The task is to find, among 12 films with (11-20) faces that contain chlorine, a crystal whose ionisation energy is 5.81 eV, to within 0.09 eV. Each candidate is calculated in turn with PBE in GPAW. We begin with what is already known. Earlier calculations provide the band gap for every candidate, and these values are collected here.

```
candidate,crystal structure,film,band gap (eV)
Na3BrCl2(11-20),P-6m2,6.0 Å,4.0
Cs6IClO2(11-20),P-6m2,12.2 Å,1.1
K3BrCl2(11-20),P-6m2,6.7 Å,4.0
Na3ICl2(11-20),P-3m1,8.5 Å,3.4
CaHCl(11-20),P6_3/mmc,5.8 Å,2.9
Li2ICl(11-20),R-3m,6.0 Å,3.5
NaCuCl2(11-20),P3m1,8.1 Å,1.8
Cd2AsCl(11-20),P3m1,4.5 Å,1.8
CuAgCl2(11-20),P3m1,3.9 Å,1.4
RbClO3(11-20),R3m,9.1 Å,5.1
CsKPtBr3Cl3(11-20),R3m,3.7 Å,2.0
NaAgBrCl(11-20),R3m,4.1 Å,3.1
```

For films with (11-20) faces that contain chlorine, a larger band gap has mostly gone together with a higher ionisation energy in earlier results. We use this to decide which candidate to try.

First we calculate Na3ICl2(11-20) and obtain 5.65 eV. As the value falls short of the target, a crystal with a larger band gap is chosen next. This is Li2ICl(11-20), at 3.5 eV, and the result is 5.77 eV. This crystal therefore meets the target, and the search stops after two runs.